The strain normal to the plane of LuBO3 (R-3c) depends on the biaxial strain in the (0001) plane. Target: -1.6 %, tolerance 0.3 %. Each run is a CHGNet 0.3.0 calculation in the chgnet package. The calculations cover -2, -1, +1 and +2 %. No other settings are available.

First run, at -1 %: 1.3 %.

It is known that a crystal that is stretched in a plane usually gets thinner across it. The value is too high, so +1 % is the next setting. It gives -1.4 %.

The result is close enough to -1.6 %. The search ends here, after two runs.